Which of the films with (110) faces that contain oxygen has the wanted ionisation energy

The task is to find a crystal with an ionisation energy of 8.99 eV, within 0.10 eV, among 15 films with (110) faces that contain oxygen. Calculations run one by one with PBE in GPAW.

Earlier calculations give the band gap for every candidate. These values are listed here.

```
candidate       crystal structure                     film  band gap (eV)
SiCO4(110)                 C222_1                    9.0 Å           4.75
Ba2ZnMoO6(110)              Fm-3m                   11.6 Å           1.90
Si5S8O2(110)                    –   10 Å, O at the surface           3.10
TiSnO4(110)                I4_1md                    9.5 Å           2.15
ScPO4(110)               I4_1/amd                    9.4 Å           4.10
Zn2CdO3(110)                    –  10 Å, Cd at the surface           0.36
SnPbO2(110)                  Imma                    3.9 Å           1.51
HfO2(110)                I4_1/amd                    4.2 Å           2.75
Si4SeO7(110)                    –  12 Å, Se at the surface           2.88
Ta2O5(110)                   Cmmm                   11.1 Å           2.37
ZrSiO4(110)              I4_1/amd                    4.7 Å           3.87
TiO2(110)                I4_1/amd                    5.4 Å           2.84
TaBiO4(110)              I4_1/amd                    5.3 Å           3.10
SiO2(110)                     I-4                   12.5 Å           3.76
MgZnO2(110)                P4/mmm                    4.3 Å           1.21
```

The search relies on earlier results for films with (110) faces that contain oxygen. In these, the ionisation energy is mostly higher where the band gap is larger. Starting candidate: Si4SeO7(110), with 6.21 eV. The result is below the target. ScPO4(110) has a larger band gap (4.10 eV) and is tried next. It gives 7.83 eV. Too low. So the next pick has a larger band gap. SiCO4(110), with 4.75 eV, gives 9.00 eV. The target was 8.99 eV. This crystal meets it. No further candidates are needed.